I was looking for one among 9 crystals of four elements with a Fermi velocity of 4.056 ×10⁵ m/s, to within 0.100 ×10⁵ m/s. Each candidate was calculated in turn in Quantum ESPRESSO using PBE+D3(BJ). The table below lists the volume per atom of each candidate, taken from earlier calculations.

| candidate | structure | volume per atom (Å³) |
|---|---|---|
| GaAgSeS | R3m | 21.754 |
| NaGaTeSe | R3m | 27.183 |
| AlAuSeO | R3m | 16.644 |
| InAuAsCl | P3m1 | 29.118 |
| AlCuSeO | R3m | 14.749 |
| InBSbN | Cm | 18.146 |
| AuBiPF | P3m1 | 22.676 |
| AuAsPF | P3m1 | 20.670 |
| GaAuTeSe | R3m | 24.915 |

Earlier results for crystals of four elements showed that those with a larger volume per atom mostly had a lower Fermi velocity, so I used that to guide the choice.

I started with AlCuSeO, which gave 4.823 ×10⁵ m/s. The result was above the target, so the next candidate needed a larger volume per atom. I chose AlAuSeO (16.644 Å³), which gave 8.612 ×10⁵ m/s. The step to AlAuSeO led away from the target, against expectation, so the volume per atom did not tell the whole story. The search continued. Since the value was too high, I went for InAuAsCl, with a larger volume per atom of 29.118 Å³. It came out at 4.023 ×10⁵ m/s. InAuAsCl met the target with 4.023 ×10⁵ m/s, after three runs.